# Screening crystals of four elements for a target formation energy

Which of these 12 crystals of four elements comes to a formation energy of -2.284 eV/atom within 0.090 eV/atom? Candidates are taken one at a time, with PBEsol calculations in VASP.

For guidance, the known mean atomic mass of each candidate:

| candidate | mean atomic mass (u) |
|---|---|
| Hg2GePbO6 (R-3) | 78 |
| TiCuPtRu (Pmmm) | 102 |
| Sr2MnNiO6 (P4/mmm) | 38 |
| NiPdSiGe (Pmc2_1) | 66 |
| Ga2In2As3P (Fmm2) | 78 |
| HfTa2Mo3C6 (Pm) | 75 |
| TlNiAgF4 (I4mm) | 64 |
| Sr2RuBiO6 (P4/mmm) | 58 |
| BaZr2PbO6 (I4mm) | 62 |
| KNaCoF4 (I4mm) | 28 |
| HfTi2NbSi8 (Amm2) | 49 |
| HfTi2RuO8 (C2/m) | 42 |

Earlier results for crystals of four elements show that those with a higher mean atomic mass mostly have a higher formation energy, which guides the choice here.

The calculation for Sr2MnNiO6, the first candidate, gives -1.995 eV/atom. As the result is above the target, the next candidate should have a lower mean atomic mass. KNaCoF4, at 28 u, comes out at -2.262 eV/atom. This is within tolerance, so the answer is KNaCoF4, with -2.262 eV/atom against a target of -2.284 eV/atom. In all, two runs were needed.